**Adjustment of the density of CaMnBi2 (P4/nmm) by biaxial strain in the (100) plane**

This entry records the search for the biaxial strain in the (100) plane at which the density of CaMnBi2 (P4/nmm) reaches 7.953 g/cm³, within 0.020 g/cm³. Each run is a PBEsol calculation performed in VASP. Calculations are available only at the following settings: 0, +1.2, +2.4 and +3.6 %.

Starting at +1.2 %, the value obtained is 8.072 g/cm³. So far the result is too high. It is known that stretching a crystal usually lowers its density. The search therefore moves to +3.6 %, which yields 7.843 g/cm³.

From the last two runs, a linear estimate puts the target at about +2.4 %. Of the settings available, +2.4 % lies closest, and there the result is 7.957 g/cm³. The deviation from the target is within the tolerance, and the search stops here.